# Locating a target minimum direct gap among crystals that contain sulfur

A crystal with a minimum direct gap of 2.04 eV, within 0.10 eV, was searched for among 12 crystals that contain sulfur. To this end, the minimum direct gap was computed with GPAW 26.7.0, using HSE06@PBE, for one candidate at a time. All calculations were performed on geometries previously relaxed with PBEsol.

The table below summarizes the mean atomic mass of the candidates, which was known prior to the search.

```
candidate    structure  mean atomic mass (u)
LiGaS2          Pna2_1                 35.20
Zn2BeSeS2         Imm2                 47.14
HfS2            P2_1/c                 80.87
InS               Pnnm                 73.44
Bi2Sb2Te5S          Cm                133.15
ZnAl2S4         spinel                 35.37
MgZn3S4           P3m1                 43.59
AlCdSbS4           I-4                 55.63
Zn2SeS           P-4m2                 60.45
Au3SbS3            R3c                115.55
Al2Ga2Bi2S9       Pbam                 59.99
Zn6TeSeS4         P3m1                 60.59
```

The choice of the next candidate was based on earlier results for crystals that contain sulfur, according to which a higher mean atomic mass is mostly accompanied by a smaller minimum direct gap.

1. The first candidate was Bi2Sb2Te5S, for which a minimum direct gap of 0.30 eV was obtained.
2. The value being below the target, the next candidate was HfS2, which has a lower mean atomic mass (80.87 u). It gave 2.12 eV.

Since this result lies within the tolerance, the search was concluded with this crystal.